The aim is to find, among 12 films with (110) faces, one whose electron affinity equals 4.649 eV within 0.100 eV. Candidates are calculated one at a time with PBE, using Quantum ESPRESSO 7.5.

Earlier calculations provide the mean nearest-neighbour distance of each candidate, listed as follows.

| candidate | crystal structure | film | mean nearest-neighbour distance (Å) |
|---|---|---|---|
| TiO2(110) | rutile | 13.1 Å | 1.875 |
| Na2Se(110) | antifluorite | 19.4 Å | 2.931 |
| Si5Se2S8(110) | – | 10 Å, Se at the surface | 2.133 |
| HgSe(110) | zinc blende | 4.4 Å | 2.616 |
| Al2InN3(110) | Cmc2_1 | 14.7 Å | 1.923 |
| PbS(110) | rock salt | 4.2 Å | 2.730 |
| VCrO4(110) | Cmcm | 4.6 Å | 1.803 |
| CdSe(110) | zinc blende | 11.0 Å | 2.643 |
| Sr2SeS(110) | P4/mmm | 12.4 Å | 3.030 |
| CdF2(110) | fluorite | 3.9 Å | 2.255 |
| SrTe(110) | rock salt | 9.5 Å | 3.241 |
| BP(110) | zinc blende | 20.9 Å | 1.952 |

Earlier results for films with (110) faces show that those with a larger mean nearest-neighbour distance mostly have a smaller electron affinity. This guides the choice of candidates.

1. VCrO4(110) is calculated first and gives an electron affinity of 6.133 eV.
2. Since the result exceeds the target, the next candidate has a larger mean nearest-neighbour distance. This is CdF2(110) (2.255 Å), which gives 4.697 eV.

With a result matching 4.649 eV, this crystal is the one sought, identified after two runs.